Using PBEsol in VASP 6.6.1, I searched for the biaxial strain in the (0001) plane at which ScZnInO4 (R3m) has a mean nearest-neighbour distance of 2.0443 Å, within 0.0010 Å. Only the settings 0, +1, +2 and +3 % are open to calculation here.

A first calculation at 0 % gives 2.0293 Å.

So far the value is too low. Since stretching a crystal usually moves its atoms apart, I moved to +1 %, which gives 2.0365 Å.

Drawing a straight line through the last two points puts the target at about +2.1 %. At +2 %, the closest available setting, the result is 2.0436 Å.

With this result the search is finished, after three runs in total.